### The minimum direct gap of RbNaLi2O2 (Pmn2_1) as a function of strain along [001] under uniaxial stress

Calculations with PBE0@PBE, performed in GPAW 26.7.0, are used to determine the strain along [001] under uniaxial stress at which the minimum direct gap of RbNaLi2O2 (Pmn2_1) equals 3.799 eV to within 0.004 eV. Structural relaxation was carried out beforehand with a different method, PBEsol. Calculations are available only at the following settings: -1.2, 0, +1.2 and +2.4 %.

The initial setting is 0 %. This gives 3.829 eV.

As the result exceeds the target and its dependence on the setting is not yet known, a second point is taken at +1.2 %, which gives 3.800 eV.

The target of 3.799 eV is thereby met within the tolerance, and the search stops here.